**Tuning the band gap of GeSn (zinc blende) by thickness of a hydrogen-capped film with (110) faces**

This memo records a search for the thickness of a hydrogen-capped film with (110) faces at which GeSn (zinc blende) reaches a band gap of 0.24 eV, give or take 0.06 eV. All runs use LDA in SIESTA. The crystal structures were relaxed beforehand with PBE. I can run the calculation at 4.4, 6.6, 8.8 and 11 Å and at no other setting.

A first calculation at 8.8 Å yields 0.51 eV.

That is too high, and one run does not tell me which direction to go, so I tried 11 Å next. It gives 0.25 eV.

This is close enough to the target of 0.24 eV, and the search ends after two runs.